**Target mean nearest-neighbour distance search in crystals of four elements**

This search goes through 13 crystals of four elements, calculating the mean nearest-neighbour distance of each in turn with PBEsol in VASP 6.6.1, until one reaches 2.86 Å within 0.04 Å.

For guidance, the known mean atomic mass of each candidate appears in the following table.

| candidate | mean atomic mass (u) |
|---|---|
| Ti2TaAl3Co6 (Pmm2) | 59 |
| Hf2V2WC5 (R-3m) | 70 |
| LaY2NbO7 (Cmcm) | 47 |
| MnGa2SiO6 (P-6m2) | 32 |
| ReMoTe2S2 (Imm2) | 100 |
| Ti2CoPtSi4 (Pm) | 58 |
| TaNbW2Si5 (Cm) | 87 |
| Ga3SbAsP (Pm) | 73 |
| Zn2Al3InO8 (R-3m) | 32 |
| HfV2WSi4 (Pm) | 72 |
| Ti2InS4I (P4/mmm) | 58 |
| Bi4P2Te5Se (P3m1) | 135 |
| Ba3Hf2SnO9 (P4/mmm) | 69 |

Guiding the choice is a trend from earlier results for crystals of four elements: those with a higher mean atomic mass mostly have a larger mean nearest-neighbour distance.

Starting with Ga3SbAsP gives 2.42 Å. That is too low, so a crystal with a higher mean atomic mass is next: ReMoTe2S2, whose mean atomic mass is 100 u. It gives 2.48 Å. Below target, so the search moves to a higher mean atomic mass: Bi4P2Te5Se at 135 u gives 2.92 Å. Search closed without a match. Based on the results so far and the rule guiding the search, the wanted crystal should have a mean atomic mass between 100 u and 135 u, but no untried candidate falls in that range. The closest result was that of Bi4P2Te5Se, at 2.92 Å.